The question is which of 16 crystals of space group P4/mmm that contain tungsten has a maximum zone-centre phonon frequency without LO shift of 222.0 cm⁻¹, within 8.0 cm⁻¹. We calculate the maximum zone-centre phonon frequency without LO shift for one candidate at a time, with PBEsol in VASP.

The table below lists the bulk modulus of each candidate, known from earlier calculations.

```
candidate,bulk modulus (GPa)
TiAl6W,132
Ti2PtW,217
TaVW2,262
TaW2Mo3,285
AlRh2W,263
TaWSi2Ge2,195
ZrAl6W,128
NbWSi4,207
Ru2WMo,318
Nb3W,213
VWSi4,209
Ta3Ru2W,271
PtWMo2,301
TaCo6W,291
RhW,323
NiW,285
```

Earlier results for crystals of space group P4/mmm that contain tungsten show that those with a higher bulk modulus mostly have a lower maximum zone-centre phonon frequency without LO shift. This guides the choice of the next candidate.

The first candidate is TaVW2. Its maximum zone-centre phonon frequency without LO shift comes out as 267.6 cm⁻¹. The result is above the target. We therefore choose a candidate with a higher bulk modulus, namely PtWMo2 (301 GPa), and obtain 234.2 cm⁻¹. Linear estimate from the last two points: a bulk modulus of about 315 GPa. The closest remaining candidate is Ru2WMo, at 318 GPa, and it yields 219.9 cm⁻¹. That meets the target of 222.0 cm⁻¹, so the search stops with this crystal.